The task is to find the biaxial strain in the (001) plane that brings the mean nearest-neighbour distance of Si2GeN4 (Imma) to 1.828 Å, within 0.001 Å. Each run is a MACE-MPA-0 calculation in MACE. Runs are available only at -2.4, -1.6, -0.8 and 0 %.

At -1.6 %, the first run yields 1.821 Å.

So far the value is too low. We know that stretching a crystal usually moves its atoms apart. The search therefore moves to 0 %. The result is 1.834 Å.

The last two runs define a straight line. That line hits the target at roughly -0.74 %. The run at -0.8 %, the nearest setting, gives 1.828 Å.

That result is close enough to the target of 1.828 Å. The search stops here.